**Search for the pressure that gives LiCoO2 (R-3m) a target isotopically pure lattice thermal conductivity at 300 K**

At which pressure does LiCoO2 (R-3m) have an isotopically pure lattice thermal conductivity at 300 K of 30.56 W/(m K)? A deviation of up to 0.70 W/(m K) is accepted. The search uses PET-MAD-S 1.6 calculations run in UPET 0.3.1. Calculations can be performed at 0, 1.5, 3 and 6 GPa and at no other setting.

The search starts at 0 GPa. The result is 24.71 W/(m K). Step one took the extreme setting. The value came out too low. This leaves settings on a single side. 3 GPa is chosen next. The result is 30.12 W/(m K). The setting 3 GPa gives 30.12 W/(m K). The target is met after two runs.